Which of 14 crystals that contain aluminium has an effective hole mass of 0.519 mₑ, within 0.020 mₑ? We calculate the effective hole mass candidate by candidate with LDA in SIESTA. Earlier calculations give the band gap for every candidate, as the following table shows.

\begin{tabular}{lrr}
\hline
candidate & structure & band gap (eV) \\
\hline
Al3GaIn4N8 & Pm & 1.049 \\
AlCd2AgS4 & I-42m & 1.453 \\
AlGa4Sb2P3 & Cm & 0.527 \\
YScAl2N4 & C2/m & 0.581 \\
AlBSbP & P3m1 & 0.701 \\
Al2Ga2InP5 & Imm2 & 1.330 \\
YScAlInN4 & Pmm2 & 1.256 \\
Al2Ga2InSb5 & Cm & 0.488 \\
Al5Ga2Sb2As5 & R3m & 0.327 \\
Al2CdTe4 & I-4 & 1.671 \\
LiAl2AgTe4 & I-4 & 1.960 \\
Y2AlGa2InN6 & P1 & 2.444 \\
AlGa5Sb4As2 & C222 & 0.301 \\
Zn2AlAgS4 & I-42m & 1.994 \\
\hline
\end{tabular}

Earlier results indicate that, among crystals that contain aluminium, the effective hole mass is mostly larger when the band gap is larger. We let this guide the search.

We start with Al2CdTe4. The calculation gives 0.265 mₑ.

Since the result is too low, we go to a larger band gap: Zn2AlAgS4, at 1.994 eV, gives 0.510 mₑ.

The result lies within the tolerance. We take this crystal as the answer and end the search.